Matching a wanted maximum zone-centre phonon frequency without LO shift across crystals that contain tantalum

Using SevenNet 0.13.0 with SevenNet-l3i5, the workflow calculates the maximum zone-centre phonon frequency without LO shift of 12 crystals that contain tantalum one by one until it finds a value of 653 cm⁻¹, within 10 cm⁻¹.

Earlier calculations already provide the mean nearest-neighbour distance for every candidate, and these values are collected in the following table.

```
candidate  structure  mean nearest-neighbour distance (Å)
SrCaTa2O6       Imm2                                2.131
TaWGe           I4mm                                2.735
YTaO4           Cmmm                                2.040
ZrTa3Si8          Cm                                2.550
ScTaO4        Cmc2_1                                1.970
TaNb2CN2       P-6m2                                2.250
YTaO4          P-4m2                                2.130
Ta2MoCN2        Amm2                                2.060
LaTaTe2O2       R-3m                                2.635
Y3TaO7          Cmmm                                2.111
HfTa3O8         C2/m                                2.044
Ta2Nb3N5       P-6m2                                2.240
```

Earlier results for crystals that contain tantalum indicate that a larger mean nearest-neighbour distance mostly goes with a lower maximum zone-centre phonon frequency without LO shift, and the workflow uses this to choose among the candidates. The first candidate is Ta2MoCN2, whose maximum zone-centre phonon frequency without LO shift comes out as 666 cm⁻¹. With the last result too high, Y3TaO7 is chosen next for its larger mean nearest-neighbour distance of 2.111 Å. Its calculation gives 725 cm⁻¹. Contrary to the rule of thumb, Y3TaO7 lands further from the target, so the mean nearest-neighbour distance cannot be the only factor. The search goes on. Since the result lies above the target, a crystal with a larger mean nearest-neighbour distance is taken next: TaNb2CN2, at 2.250 Å, which gives 659 cm⁻¹. Since the result lies within the tolerance around the target of 653 cm⁻¹, this crystal is the one sought, and the search is complete.